Using ABINIT 10.8.3 with PBEsol, I went through 10 crystals that contain phosphorus one at a time to find one with a formation energy of -0.1378 eV/atom, within 0.0200 eV/atom. From earlier calculations, the volume per atom of each candidate is already known:

```
candidate    structure  volume per atom (Å³)
Sc3AlGa4P8        Fmm2                22.137
GaInSbP             Cm                26.813
LiAg2PS4         I-42m                20.604
AlGa2AsP2        I-4m2                21.051
In6SbAs4P         P3m1                28.776
Ga5Sb2P3           R3m                23.365
Al3GaSbAs2P         Pm                23.620
Ca3PH3           Pm-3m                21.957
Ga2AsP           P-4m2                21.356
GaBiAsP           Pmm2                27.138
```

Among crystals that contain phosphorus, a larger volume per atom has mostly gone with a higher formation energy in earlier results, so the search uses that as a guide.

First candidate: AlGa2AsP2. Its formation energy comes out at -0.4234 eV/atom. Too low. Going to a larger volume per atom, I picked Ga5Sb2P3 (23.365 Å³), which gives -0.2156 eV/atom. The last two results, joined by a straight line, point to a volume per atom of about 24.231 Å³. Among the candidates left, Al3GaSbAs2P is nearest, with 23.620 Å³, and gives -0.3332 eV/atom. Against the rule of thumb, Al3GaSbAs2P moved away from the target. Volume per atom is a guide, not the whole story. To bring the value up, GaInSbP is chosen for its larger volume per atom (26.813 Å³). Result: -0.1494 eV/atom. This result fits, so this crystal is the answer and the search ends.